# The thickness of a film with (110) faces at which CuInS2 (I-42d) reaches a given minimum direct gap

This part of the data set asks at which thickness of a film with (110) faces the minimum direct gap of CuInS2 (I-42d) reaches 1.49 eV, within 0.02 eV. The answer comes from calculations with HSE03 in VASP. Structural relaxation was done beforehand with r2SCAN, and the values here were calculated on those structures. Calculations exist at 3.9, 5.8, 7.8 and 9.7 Å. Settings in between were not run.

The first setting tried is 7.8 Å, and the result is 1.55 eV. This is too high. With one run it is not yet clear which way to go, so a second run is made at 5.8 Å. It gives 1.83 eV. This step went the wrong way. Trying 9.7 Å, on the other side, gives 1.50 eV. The result is within the tolerance, so the search stops here.